At which biaxial strain in the (0001) plane does the phonon-limited hole mobility at 300 K of Zn2SeS (P3m1) reach 69.92 cm²/(V s), within 1.00 cm²/(V s)? I answered this with PBEsol calculations in Quantum ESPRESSO. For the mobility, the bands were fitted to HSE06 in VASP, and the electron–phonon couplings come from a GGA in Quantum ESPRESSO. The only settings available for runs are -0.8, 0, +0.8 and +1.6 %.

The first run, at 0 %, gives 76.32 cm²/(V s). Since the result is too high and I could not yet tell which way to move, I tried +1.6 %: 63.21 cm²/(V s). The linear estimate from the last two points is about +0.78 %. I ran the closest available setting, +0.8 %, and got 70.02 cm²/(V s). The target of 69.92 cm²/(V s) is met within the tolerance, and the search stops.